Search among crystals of space group C2 for a crystal with a set band gap

It is to be found which of 15 crystals of space group C2 reaches a band gap of 3.6 eV to within 0.2 eV. For this, HSE06@PBE calculations in GPAW are run on one candidate at a time. Before the values were calculated, the structures were relaxed with PBEsol. For all candidates, the mean atomic mass is known in advance. The values are given in the following table.

```
candidate,mean atomic mass (u)
SiSnS4,46
KInP2S7,40
AlGa2As2P,58
Sb4Te3Se3,111
Si3SO8,20
Si4Sn,46
Li6HS2I,23
Zn2Al3InSe8,68
Li2Ta2SiGeO10,40
LaYTaNbO8,52
MgZnO2,30
SnC3O8,24
AgAsO2,54
HfSi3O8,33
LaLuSi2O7,44
```

In choosing candidates, use is made of earlier results for crystals of space group C2, in which a smaller band gap was mostly found where the mean atomic mass was higher. A first calculation was made for AlGa2As2P, giving 2.1 eV. Since the result was too low, KInP2S7 was chosen next for its lower mean atomic mass of 40 u. A value of 3.1 eV was obtained. According to a straight line through the last two results, a mean atomic mass of about 31 u is needed. The nearest remaining candidate, MgZnO2 (30 u), gave 3.7 eV. Since this crystal meets the target, it is taken as the result of the search, which required three runs.